# Biaxial strain in the (0001) plane required for a target in-plane stress in MoSe2 (P6_3/mmc)

Goal: an in-plane stress of -3.828 GPa for MoSe2 (P6_3/mmc), within 0.400 GPa, set by biaxial strain in the (0001) plane. All runs are PBE+D3(BJ) calculations in the unnamed plane-wave code. Only the following settings are available for runs: -1.6, -0.8, +0.8 and +1.6 %.

Starting at +1.6 % gives 3.336 GPa. The value is too high. Since more stretching needs more tensile stress, the next run uses +0.8 %, which gives 1.716 GPa. The last two runs, joined by a straight line, meet the target at roughly -1.94 %. The next run is at -1.6 %: -3.751 GPa. This is close enough to -3.828 GPa. The search is complete.